This search looks for the pressure giving Ga4Bi2SbP (I-42m) a density of 6.280 g/cm³, with a tolerance of 0.010 g/cm³. Each run is a PBE+D3 calculation in GPAW 26.7.0. Only 0, 0.5, 1, 1.5 and 2 GPa are on offer as run settings.

The first run, at 0 GPa, gives 6.223 g/cm³.

Current result too low. Physically, pressure raises the density. That points towards 1 GPa, which returns 6.341 g/cm³.

By a linear estimate the target sits at about 0.48 GPa, so the next run is at the nearest available setting, 0.5 GPa. Result: 6.282 g/cm³.

That is near enough to 6.280 g/cm³. Search finished after three runs.

All runs so far, in the order they were made:

```json
[
  {"pressure (GPa)": 0, "density (g/cm³)": 6.223},
  {"pressure (GPa)": 1, "density (g/cm³)": 6.341},
  {"pressure (GPa)": 0.5, "density (g/cm³)": 6.282}
]
```